## Finding the share of Cd replaced by Hg at which Cd4TeSeS2 (Amm2) has a given longitudinal speed of sound

The task is to find the share of Cd replaced by Hg at which Cd4TeSeS2 (Amm2) has a longitudinal speed of sound of 3.63 km/s. A deviation of 0.05 km/s is allowed. Each run is a calculation with Stillinger-Weber, done in LAMMPS. Calculations are available only at 0, 25, 50, 75 and 100 %.

The first run is at 75 %. It gives 3.37 km/s. The value falls short of the target. A second point is needed to see the trend. At 100 % we get 3.18 km/s. Draw a straight line through the last two results. It meets the target near 41 %. We run at 50 %, the closest setting. The result is 3.61 km/s. The result lies within the tolerance. We are done after three runs.

Here are the runs from this exercise, listed in the order they were made.

```
share replaced (%)	longitudinal speed of sound (km/s)
75	3.37
100	3.18
50	3.61
```